The question here is at which isotropic strain the volume per atom of Hf (hcp) reaches 24.22 Å³, within 0.10 Å³. We answer it with PBE calculations in the unnamed plane-wave code. You can choose from -3, -2.5, -2, -1.5, -1, -0.5, 0, +0.5, +1, +1.5, +2 and +2.5 %. Other settings cannot be run.

To begin, we calculate at 0 %. The result is 22.55 Å³. The result so far is too low. Since a stretched lattice has more volume per atom, the next run moves to +1.5 %, which gives 23.58 Å³. The last two results, joined by a straight line, point to about +2.43 %. Running at the nearest available setting, +2.5 %, gives 24.28 Å³. This is within the tolerance of the target, so the search stops here.

All runs are summarised in the following table, kept in the order in which they ran.

<table>
<tr><th>strain (%)</th><th>volume per atom (Å³)</th></tr>
<tr><td>0</td><td>22.55</td></tr>
<tr><td>1.5</td><td>23.58</td></tr>
<tr><td>2.5</td><td>24.28</td></tr>
</table>